# ZrC (rock salt): adjusting share of Zr replaced by Ta to obtain a required Young's modulus

The Young's modulus of ZrC (rock salt) is to be brought to 502.6 GPa, within 7.0 GPa, by adjusting the share of Zr replaced by Ta. All runs use PBEsol in VASP 6.6.1. The admissible settings are limited to 0, 25, 50 and 75 %.

Starting at 25 %, the value obtained is 460.5 GPa.

A second run is needed to find the direction, the first value being too low. It is made at 50 % and gives 503.1 GPa. This meets the target within the tolerance. The search concludes after two runs.